# Setting the minimum direct gap of Al4GaSbP4 (Cm) through the biaxial strain in the (001) plane

Calculations with mBJ in VASP are used to find at which biaxial strain in the (001) plane the minimum direct gap of Al4GaSbP4 (Cm) comes to 1.066 eV, within 0.010 eV. Relaxation of the structures was done earlier with PBE, not with the method used here. The available settings are -4.5, -3, -1.5 and 0 %. No other settings can be run.

The first run, at 0 %, gives 1.311 eV. The search started at an end of the range. That result is too high. The remaining settings all lie on one side. We run -1.5 % next and obtain 1.234 eV. A straight line through the last two runs reaches the target at about -4.8 %. The nearest available setting is -4.5 %. It gives 1.066 eV. This value is within the tolerance of the target. The search took three runs in total.